Using rVV10 in Quantum ESPRESSO 7.5, we look for the pressure at which the lattice parameter c of NbSn3S8 (P-3m1) equals 5.6989 Å to within 0.0100 Å. Only the settings 0, 0.5, 1 and 2 GPa can be computed, and the search is restricted to these values.

The search begins at 1 GPa, with a result of 5.6398 Å. The result so far is too low, and pressure usually shortens the lattice parameters. On that basis the search continues with 0 GPa, which returns 5.7571 Å. From the last two runs, a linear estimate gives about 0.50 GPa. At 0.5 GPa, the nearest available setting, the result is 5.6937 Å. With 5.6937 Å at 0.5 GPa, the target is met after three runs.